The pressure is varied until the change in volume per atom of BaF2 (fluorite) comes to -3.78 %, within 0.40 %. The runs use LAK in VASP. The search is limited to the settings 2.5, 5, 7.5 and 10 GPa, since runs are possible there and nowhere else.

The search starts at 10 GPa. The result is -11.13 %. The first result, from a setting at the edge of the range, falls short of the target. What is left lies on one side of that setting. The run with 7.5 GPa follows, and its result is -8.96 %. Drawing a straight line through the last two results puts the target near 1.5 GPa. The next run is at 2.5 GPa, the nearest setting available, and gives -3.52 %. This is within the tolerance. The search is complete.